# Hunting for a particular volume per atom among crystals of space group F-43m

The task is to find, among 12 crystals of space group F-43m, one with a volume per atom of 28.0 Å³, give or take 0.8 Å³. Candidates are calculated one by one with PBE in VASP 6.6.1.

For every candidate, the mean atomic mass is known in advance:

```
candidate	mean atomic mass (u)
BiH4	42.60
Be4Se3	38.99
ZnO5	24.23
InReSe4	102.82
CaZnBr4	70.85
RuSi4	42.68
Na4AlPS4	27.82
NbSnTe4	120.34
NbPO4	31.31
HfSeS4	64.28
CoGeF4	34.59
Al4RuGe	46.94
```

Looking at earlier results for crystals of space group F-43m, a higher mean atomic mass generally comes with a larger volume per atom. This trend, limited to crystals of space group F-43m, shapes the search.

We start with Al4RuGe, which gives 16.0 Å³.

Too low, so we turn to a higher mean atomic mass, choosing InReSe4 (102.82 u), which gives 23.1 Å³.

That is too low, so the next candidate should have a higher mean atomic mass: NbSnTe4, with 120.34 u. It gives 28.4 Å³.

This crystal is the one the search set out to find.